## Biaxial strain in the (001) plane and the density of WMoSi4 (C2/m)

We seek the biaxial strain in the (001) plane at which WMoSi4 (C2/m) has a density of 7.8 g/cm³, within 0.1 g/cm³. The answer comes from PBEsol calculations in CP2K. The available settings are -2, -1, 0, +1 and +2 %. No others can be used.

The search begins at −2 %, with a result of 8.3 g/cm³. The value so far is too high. It is known that stretching a crystal usually lowers its density. The next run therefore used 0 % and gave 8.1 g/cm³. By a linear estimate from the last two runs, the target lies near +3.0 %. The closest setting is +2 %. Its result is 7.8 g/cm³. This is close enough to the target of 7.8 g/cm³. The search stops here.

The table shows the full set of runs in their original order.

```
strain (%)  density (g/cm³)
−2                      8.3
0                       8.1
2                       7.8
```